Selecting from films that contain arsenic by ionisation energy

The question is which of 12 films that contain arsenic has an ionisation energy of 4.880 eV. A tolerance of 0.040 eV is allowed. Each candidate is calculated one at a time with LDA in VASP 6.6.1.

From earlier calculations we have the following band gaps.

```
candidate	crystal structure	film	band gap (eV)
LiAsO3(11-20)	R-3	9.6 Å	3.0
In3Sb2As(110)	–	14 Å, As at the surface	0.4
Al3In2As3P2(11-20)	R3m	8.1 Å	1.1
Al2Ga2InAs5(010)	Imm2	8.1 Å	0.9
Al2In3AsP4(11-20)	R3m	4.0 Å	1.8
AlIn2Sb2As(010)	Imm2	19.8 Å	0.4
GaAs(110)	Pa-3	9.7 Å	0.3
Si6AsN5O3(110)	–	14 Å, As at the surface	0.9
AlB3As2P2(11-20)	R3m	6.8 Å	0.5
Al4InSbAs4(010)	Imm2	4.1 Å	1.4
Si15As2N18(0001)	–	7 Å, As at the surface	1.2
AlIn4As2P3(11-20)	R3m	8.2 Å	1.1
```

The choice rests on earlier results for films that contain arsenic. There, a larger band gap mostly comes with a higher ionisation energy.

The first calculation is for Al2Ga2InAs5(010). It yields 5.238 eV. The result lies above the target. So we move to a smaller band gap. AlB3As2P2(11-20), with 0.5 eV, gives 5.431 eV. AlB3As2P2(11-20) did not behave as expected. Its value moved away from the target. The band gap alone does not decide the result. We continue. To bring the value down, the next candidate needs a smaller band gap. That is GaAs(110), with 0.3 eV, which gives 4.883 eV. The result meets 4.880 eV. So this crystal is the answer.